At what biaxial strain in the (11-20) plane does the minimum optical phonon frequency of LaB2 (P6/mmm) come to 301 cm⁻¹, within 2 cm⁻¹? To answer this, we carried out PBEsol calculations with Quantum ESPRESSO. Runs could be performed only at -1.5, 0, +1.5 and +3 %.

At 0 %, the first calculation yields 283 cm⁻¹. The result is too low, but with only one point the direction of change is unknown. A second run at -1.5 % gives 300 cm⁻¹. This is within the tolerance, so the search is complete.